We determine the pressure for which the mean nearest-neighbour distance of Li2TaNbO6 (R3) equals 1.932 Å within 0.001 Å, and we do so by running MACE-MPA-0+D3(BJ) calculations in MACE 0.3.16. Our runs are limited to the settings 0, 1.5, 3, 4.5 and 6 GPa.

We begin with a run at 4.5 GPa, which gives 1.924 Å. The current value is too low, and pressure usually brings the atoms closer together. The next setting is therefore 3 GPa. It returns 1.928 Å. A straight line through the last two runs reaches the target at about 1.5 GPa. The nearest available setting is 1.5 GPa, which gives 1.932 Å. The search stops here, with three runs in total, because this value matches 1.932 Å closely enough.